Search over biaxial strain in the (001) plane for Mg2ScTa (Pmm2), target mean nearest-neighbour distance 2.951 Å within 0.006 Å, using MACE-MPA-0 in MACE 0.3.16. Choice of setting is restricted to -2, -1, 0, +1 and +2 %.

First run at 0 %: 2.920 Å.

Stretching a crystal usually moves its atoms apart. With the value too low, this points to +1 %, which gives 2.949 Å.

This is within tolerance, and the search ends after two runs.